# AlRu (CsCl type): setting the lattice parameter c by share of Al replaced by Ti

The aim is to find the share of Al replaced by Ti at which the lattice parameter c of AlRu (CsCl type) reaches 5.206 Å, to within 0.007 Å. Calculations with PET-OMat-S in UPET 0.3.1 are used for this. No settings other than 0, 33.3, 66.7 and 100 % are available for calculation.

The search starts at 33.3 %, which gives 5.243 Å. Too high, but a single run cannot show which way to go. A second run at 0 % gives 5.205 Å. That is close enough to 5.206 Å, and the search finishes here.